**Finding the strain along [100] under uniaxial stress at which Mg2ZnCdSe4 (Pm) has a given mean nearest-neighbour distance**

The task is to find the strain along [100] under uniaxial stress at which Mg2ZnCdSe4 (Pm) has a mean nearest-neighbour distance of 2.5462 Å. A deviation of 0.0009 Å is allowed. Each run is a calculation with PBE, done in the unnamed code. Only the following settings can be computed: -2, -1, 0, +1 and +2 %.

Start with 0 %. The calculation returns 2.5510 Å. The value so far is too high. We know that stretching a crystal usually moves its atoms apart. So the next setting is −1 %, on the side this points to. It gives 2.5467 Å. The target of 2.5462 Å is reached within the tolerance. The search ends after two runs.